Candidates from a set of 8 sheets that contain aluminium are calculated in turn, with LDA in GPAW 26.7.0, until one has an ionisation energy within 0.02 eV of 5.63 eV.

For each candidate, the band gap is already available from previous calculations.

| candidate | form | band gap (eV) |
|---|---|---|
| AlSb | single layer | 0.9 |
| AlBN2 | single layer | 3.3 |
| AlN | single layer | 3.0 |
| AlTe | single layer | 1.5 |
| Al3BN4 | single layer | 3.0 |
| AlSe | 4 layers | 1.2 |
| AlP | single layer | 2.3 |
| AlAs | single layer | 1.4 |

In earlier results for sheets that contain aluminium, the band gap and the ionisation energy mostly rise together: a larger band gap comes with a higher ionisation energy. The search uses this.

Starting with AlSb, the result is 5.21 eV.

The result falls short of the target. The next candidate should have a larger band gap, and AlN, at 3.0 eV, is chosen. It yields 5.63 eV.

This is the crystal sought. The search ends after two runs.